# Setting the mean nearest-neighbour distance of HfPtS4 (P2/m) through the choice of biaxial strain in the (100) plane

The aim is the biaxial strain in the (100) plane that brings the mean nearest-neighbour distance of HfPtS4 (P2/m) to 2.435 Å, within 0.001 Å. Calculations with r2SCAN+D3(BJ) in VASP answer this. Computations were restricted to -1.5, 0, +1.5 and +3 %.

The first run, at +1.5 %, gives 2.444 Å. The value so far is too high. Since stretching a crystal usually moves its atoms apart, the next setting is -1.5 %, which gives 2.431 Å.

A linear estimate from the last two runs puts the target at about -0.6 %. The nearest setting available is 0 %, which gives 2.437 Å. The search ends without a match: -1.5 % and 0 % are adjacent settings whose results bracket 2.435 Å, but both lie outside the tolerance. 0 % comes closest, at 2.437 Å, and a straight line between the two results meets the target near -0.5 %.

Below, each run is listed in the order in which it was carried out.

```
strain (%),mean nearest-neighbour distance (Å)
1.5,2.444
-1.5,2.431
0,2.437
```